Finding the pressure that gives Ba2MgB6O12 (R-3) a chosen volume per atom

My aim was to find the pressure for which the volume per atom of Ba2MgB6O12 (R-3) comes to 11.2 Å³ with an accuracy of 0.1 Å³. I did this with PBE in VASP. My calculations are limited to the settings 0, 1.5, 3 and 4.5 GPa.

My first run, at 0 GPa, gave 12.0 Å³. The value so far was too high. Since pressure lowers the volume per atom, I moved to 1.5 GPa, which gave 11.7 Å³. A straight line through the last two runs reaches the target at about 4.0 GPa. The nearest setting I could use was 4.5 GPa, and it gave 11.2 Å³. That is close enough to the target of 11.2 Å³, and the search ended after three runs.